The question here is what share of Se replaced by Te brings the maximum zone-centre vibration frequency of SnSe2 (CdI2 type) to 146.6 cm⁻¹, to within 4.0 cm⁻¹. Calculations with rVV10 in the unnamed plane-wave code answer it. For this check, the available settings are 0, 16.7, 50, 83.3 and 100 %, so the answer has to come from one of those.

Run 1 at 0 % comes out at 220.8 cm⁻¹. The value from the first run is too high, and that run used the end setting of the range. So the only settings worth trying are on the opposite side. With 50 % the result is 158.7 cm⁻¹. The last step went the right way but not far enough, so next is 83.3 %, further on. It gives 138.2 cm⁻¹. Neither 50 % nor 83.3 % gets within the tolerance, although the target of 146.6 cm⁻¹ lies between their results and the two settings are neighbours. Closest result: 138.2 cm⁻¹, from 83.3 %. By linear interpolation the target corresponds to about 70 %.